For GaInTe2 (I222), the pressure is adjusted until the lattice parameter b comes to 8.31 Å, within 0.01 Å. The lattice parameter b is calculated with r2SCAN in VASP. Runs are available only at 0, 0.5, 1 and 2 GPa.

The first setting is 1 GPa. It gives 8.25 Å. So far the result is too low. Because pressure usually shortens the lattice parameters, the search moved to 0 GPa. That run gave 8.37 Å. A linear estimate from the last two runs puts the target near 0.50 GPa. The closest setting is 0.5 GPa, which gives 8.31 Å. The target of 8.31 Å is reached within the tolerance. The search ends here after three runs.